**Adjustment of biaxial strain in the (001) plane to obtain a given density in Ta (bcc)**

This section determines the biaxial strain in the (001) plane at which the density of Ta (bcc) reaches 16.60 g/cm³, within 0.01 g/cm³. The question is answered by calculations with EAM in LAMMPS 22 Jul 2025. Results can be obtained at 0, +0.5, +1 and +1.5 %, and at no other settings.

The search begins at 0 %, where the result is 16.66 g/cm³. The result so far is too high. The relation that stretching a crystal usually lowers its density determines the side on which the search continues, and the calculation at +1 % yields 16.53 g/cm³. A linear estimate based on the last two results places the target near +0.46 %. The run is therefore made at +0.5 %, the closest available setting, and yields 16.60 g/cm³. This agrees with the target within the tolerance, so no further calculation is required.